This search covers 9 sheets that contain sulfur. The goal is an electron affinity of 5.145 eV within 0.050 eV, and we calculate candidates one at a time using LDA in GPAW 26.7.0. Before these calculations, all structures were relaxed with r2SCAN+rVV10.

From earlier calculations, the band gap is already known for every candidate:

| candidate | form | band gap (eV) |
|---|---|---|
| Hf2TiS6 | single layer | 0.64 |
| MgSnP2S6 | 2 layers | 1.69 |
| WS2 | 5 layers | 1.05 |
| Sc2Ge2S5 | 2 layers | 0.91 |
| CoSbS3 | 2 layers | 0.15 |
| PdS2 | single layer | 1.10 |
| W2Te3S | single layer | 1.10 |
| SnPS3 | 3 layers | 1.46 |
| GeSnSeS | 2 layers | 0.87 |

For sheets that contain sulfur, earlier calculations suggest that the band gap and the electron affinity tend to move in opposite directions: a larger band gap mostly means a smaller electron affinity. That guides which candidate to try.

The first candidate is W2Te3S, and its electron affinity comes out as 3.960 eV.

Too low a value calls for a smaller band gap. The candidate CoSbS3, with 0.15 eV, is calculated next and gives 5.161 eV.

This crystal meets the requirement, which finishes the search after two runs.